**Finding the biaxial strain in the (11-20) plane that gives AlBP2 (P3m1) a chosen mean nearest-neighbour distance**

The aim is a mean nearest-neighbour distance of 2.0852 Å for AlBP2 (P3m1), within 0.0010 Å, and the setting to vary is the biaxial strain in the (11-20) plane. Each run is a PBE calculation in VASP. Runs are possible at -1, -0.5, 0, +0.5 and +1 %, and at no other settings.

I begin at 0 %, which gives 2.0931 Å. The current result is too high. I use the fact that stretching a crystal usually moves its atoms apart, so -1 % is the natural next step. It gives 2.0781 Å.

A straight line through the last two runs reaches the target at about -0.53 %. The nearest setting available is -0.5 %, which gives 2.0855 Å. The result lies within the tolerance of the target, so I am done after three runs.